Calculations with optB88-vdW in SIESTA were used to find the pressure that brings the maximum zone-centre phonon frequency without LO shift of LiCuO2 (C2/m) to 625 cm⁻¹ within 1 cm⁻¹. Within this data set, the setting takes the values 0, 2.5, 5 and 10 GPa only.

Starting at 0 GPa, the calculation gives 611 cm⁻¹.
An end setting was used first and its value is too low. Only one side is left to search, and 5 GPa comes next, with 625 cm⁻¹.
This value lies within the tolerance of the target, and the search stops here.